Search for a Debye temperature target among crystals of the Cu3Au type

Problem: which of 16 crystals of the Cu3Au type has a Debye temperature of 430.3 K within 10.0 K? The Debye temperature is calculated one candidate at a time with PET-OMat-S in UPET. Earlier calculations give the following values of volume per atom for the candidates.

| candidate | volume per atom (Å³) |
|---|---|
| YIn3 | 25.3 |
| PdPt3 | 15.5 |
| NiPd3 | 14.3 |
| NbRh3 | 14.8 |
| Zr3Hf | 23.0 |
| Al3Rh | 14.5 |
| MnNi3 | 11.2 |
| Mg3Al | 21.0 |
| Co3Rh | 11.9 |
| TaIr3 | 15.1 |
| LaIn3 | 27.6 |
| Fe3Sb | 13.6 |
| Mg3Hg | 21.4 |
| Sc3Zn | 21.4 |
| MnPt3 | 15.1 |
| PdRh3 | 14.3 |

Among crystals of the Cu3Au type, a larger volume per atom has in earlier results mostly gone with a lower Debye temperature. The choice of candidates follows this rule.

Mg3Hg is calculated first. Its Debye temperature is 194.9 K. The value is below the target, which calls for a smaller volume per atom. MnNi3, at 11.2 Å³, gives 482.4 K. A linear estimate gives about 13.0 Å³ for the volume per atom required. Among the candidates not yet calculated, Fe3Sb is closest at 13.6 Å³. Its result is 336.4 K. A straight line through the last two results puts the target at a volume per atom of about 12.1 Å³. Of the crystals left, Co3Rh comes nearest, with 11.9 Å³, and gives 428.9 K. This is the crystal sought. The search is complete after four runs.